### Searching crystals of three elements for a chosen maximum lasting d-shell moment

Here the question is which of 12 crystals of three elements reaches a maximum lasting d-shell moment of 2.93 μB, within 0.10 μB. The candidates are calculated with PBEsol+DMFT in w2dynamics, one at a time. These calculations start from structures that had been relaxed with HSE06, not with the method used for the values themselves. The DMFT results are for the paramagnetic state at 600 K. Earlier calculations already give the maximum instantaneous d-shell moment of each candidate, as listed in the table below.

| candidate | max. instantaneous moment of a d shell (μB) |
|---|---|
| NiWO4 (P2/c) | 1.9 |
| Mg4VO5 (I4/m) | 3.0 |
| TiZnO3 (R3c) | 1.2 |
| MgTi2O5 (Cmcm) | 1.2 |
| BaMnF6 (Fm-3m) | 3.1 |
| La2NiO4 (I4/mmm) | 1.9 |
| TiPtGe (half-Heusler) | 1.6 |
| MnWO4 (P2/c) | 4.8 |
| LiNbSe3 (R3c) | 1.7 |
| LaNbS4 (C2/c) | 1.6 |
| MgVO3 (Cmcm) | 1.6 |
| Mg2NiO3 (Immm) | 1.9 |

The choice is guided by earlier results for crystals of three elements. In these, a larger maximum instantaneous d-shell moment mostly comes with a larger maximum lasting d-shell moment.

We begin with MgVO3. Its maximum lasting d-shell moment comes out as 1.01 μB.

As the value falls short of the target, a crystal with a larger maximum instantaneous d-shell moment is chosen next. This is Mg4VO5, at 3.0 μB, and the result is 2.92 μB.

This crystal therefore meets the target, and the search stops after two runs.